## Locating a target Fermi velocity for Ti2SiGe (Pmmm) by scanning the pressure

For Ti2SiGe (Pmmm), the pressure giving a Fermi velocity of 3.97 ×10⁵ m/s within 0.04 ×10⁵ m/s is sought through LDA calculations in FLEUR MaX-R8.1. All structures had previously been relaxed at the PBEsol level. The accessible settings are limited to 0, 5, 10 and 20 GPa.

The first run, at 0 GPa, gives 3.90 ×10⁵ m/s. An initial calculation at the limit of the range gave a value below the target. Only settings in one direction are therefore left, and 5 GPa follows with 3.99 ×10⁵ m/s. This lies within the tolerance of the target, so the search ends after two runs.